## Search among crystals of space group P4mm for a given density

Which of 16 crystals of space group P4mm had a density of 5.373 g/cm³, to within 0.100 g/cm³, was determined by calculating one candidate at a time with LDA in CP2K 2026.2.

For all candidates, the mean atomic mass had been known in advance:

| candidate | mean atomic mass (u) |
|---|---|
| ZnSnO2 | 54.0 |
| ScNiO3 | 30.3 |
| PbZrO3 | 69.3 |
| ZrTiGe2O6 | 38.0 |
| AgSn | 113.3 |
| ZrSnO3 | 51.6 |
| Y2ScInN4 | 49.2 |
| CuSnS2 | 61.6 |
| Cr2TeSe | 77.6 |
| CuSbI2F2 | 79.5 |
| InCuO2 | 52.6 |
| ZrTiPb2O6 | 64.9 |
| In2SbP | 95.6 |
| ZrTiSn2O6 | 47.3 |
| CsTi2PC | 54.3 |
| Ti2CuAg | 66.8 |

The choice of candidates followed earlier results for crystals of space group P4mm, in which a higher mean atomic mass mostly came with a higher density.

1. Calculation began with Cr2TeSe, whose density came out at 6.664 g/cm³.
2. The value lay above the target. CuSnS2, with a lower mean atomic mass of 61.6 u, was calculated next and gave 5.341 g/cm³.

This crystal met the tolerance, and the search stopped after two runs.